**Selection among crystals of space group P4/mmm of a crystal with a prescribed volume per atom**

Among 9 crystals of space group P4/mmm, a crystal is sought whose volume per atom is 13.14 Å³, to within 0.20 Å³. For this purpose the volume per atom is calculated candidate by candidate with r2SCAN using VASP 6.6.1.

For all candidates the mean atomic mass is known in advance. The values are given in the following table.

```
candidate   mean atomic mass (u)
LuYAl2O6                   41.38
ScPb2SbO6                  67.71
FeNiPt2                   126.17
CdAg                      110.14
VInPb2O6                   67.62
SbO2F                      43.19
In6Pd                     113.62
Ti2TaRu4Mo                 97.11
TiTaVAl5                   51.83
```

For crystals of space group P4/mmm, a higher mean atomic mass has mostly been found to go with a larger volume per atom in earlier results, and the choice of the next candidate is guided accordingly.

The calculation is first performed for ScPb2SbO6, yielding a volume per atom of 13.42 Å³.

A crystal with a lower mean atomic mass is needed because the last value is too high. The choice falls on VInPb2O6 (mean atomic mass 67.62 u), which gives 13.07 Å³.

The target of 13.14 Å³ is met within the tolerance, and the search among the crystals ends here.